### Which of the crystals of space group P2_1/c has the wanted volume per atom

The question was which of 10 crystals of space group P2_1/c reaches a volume per atom of 11.1 Å³ within 0.2 Å³, and we answered it by calculating one candidate at a time with SevenNet-l3i5 in SevenNet. Below, each candidate is shown with its known mean atomic mass.

| candidate | mean atomic mass (u) |
|---|---|
| TiIrO4 | 50.7 |
| TiSiO4 | 23.3 |
| LuYAl2O6 | 41.4 |
| LaTaO4 | 64.0 |
| SnSiO4 | 35.1 |
| ZnSiN2 | 30.4 |
| Bi2O3 | 93.2 |
| NbGaO4 | 37.8 |
| TiO2 | 26.6 |
| HfSiO4 | 45.1 |

The choice is guided by earlier results for crystals of space group P2_1/c, in which a higher mean atomic mass mostly came with a larger volume per atom.

We started with NbGaO4, which gives 10.3 Å³.

The result is under the target, so the next choice was HfSiO4, with its higher mean atomic mass of 45.1 u. It gives 10.1 Å³.

With HfSiO4 the value moved the wrong way, so the mean atomic mass is not the only factor at work, and we carried on with the remaining candidates. Since the result is too low, we chose TiIrO4, whose mean atomic mass is higher at 50.7 u, and obtained 10.9 Å³.

This is within the tolerance, so the crystal sought has been found after three runs.